For MgSiP2 (I-42d), which strain along [110] under uniaxial stress brings the minimum direct gap to 2.04 eV, within 0.01 eV? We calculate it with HSE06, using the unnamed plane-wave code. Structure relaxation was done first, with r2SCAN, and the values here build on those structures. Any run has to use one of -2, -1, 0, +1 and +2 %. Settings in between are not available.

Starting from 0 %, we obtain 2.00 eV. The value falls short, but one run gives no direction. At +1 % we get 1.95 eV. A linear estimate through the last two runs points to about -0.8 %. We run the nearest setting, -1 %, and obtain 2.04 eV. That lands within the tolerance around the target 2.04 eV, and we stop.